**Search over strain along [100] under uniaxial stress for a target minimum direct gap in Si3Ge (C2/m)**

For Si3Ge (C2/m), the goal is a minimum direct gap of 1.065 eV within 0.005 eV, and the strain along [100] under uniaxial stress that gives it is sought through r2SCAN+rVV10 calculations in VASP. The crystal structures had been relaxed with PBE before these calculations. Only the settings -1.5, -0.75, 0, +0.75 and +1.5 % were available for the runs.

A first run is made at 0 % and gives 1.021 eV. The result lies below the target. To find out which way to move, the next run is made at -0.75 %, which gives 1.046 eV. From a linear estimate through the last two runs, the target lies near -1.32 %, so the next run is at -1.5 %, the closest setting available. It gives 1.067 eV. That result lies close enough to 1.065 eV, so no further run is needed.